We want to find, among 11 films with (001) faces, one with an ionisation energy of 4.99 eV give or take 0.10 eV. Each candidate is calculated in turn using VASP with PBEsol.

For reference, the candidates and their band gaps from earlier calculations are:

```
candidate       crystal structure                    film  band gap (eV)
KAgSiO3(001)                 C2/c                   7.5 Å            2.3
MgSnO3(001)                  C2/m                  12.0 Å            2.1
HfSO(001)                   P2_13                  11.3 Å            2.1
RuP4(001)                     P-1                  11.6 Å            0.2
Si(001)                      Cmcm        19.0 Å, H-capped            0.4
ScTaO4(001)                  P2/c                   7.7 Å            3.0
PbF2(001)              P2_12_12_1                   8.0 Å            4.5
RuTe2(001)                   Pa-3                  12.8 Å            0.3
MgZr2O5(001)                 Cmcm                  15.6 Å            3.8
Hf3Si2O10(001)                  –  8 Å, Si at the surface            3.4
SrS(001)                rock salt                  17.9 Å            2.3
```

Earlier results for films with (001) faces show that those with a larger band gap mostly have a higher ionisation energy. This guides which candidate to try next. Our first calculation is for KAgSiO3(001), with a result of 5.18 eV. That is too high, so we move to a crystal with a smaller band gap: MgSnO3(001), at 2.1 eV. It gives 7.12 eV. The rule of thumb did not hold for MgSnO3(001), whose result moved away from the target. So band gap alone does not decide it. We need to come down, so we try RuP4(001), whose band gap of 0.2 eV is smaller. The calculation gives 4.99 eV. This crystal meets the target within the tolerance. The search took three runs in total.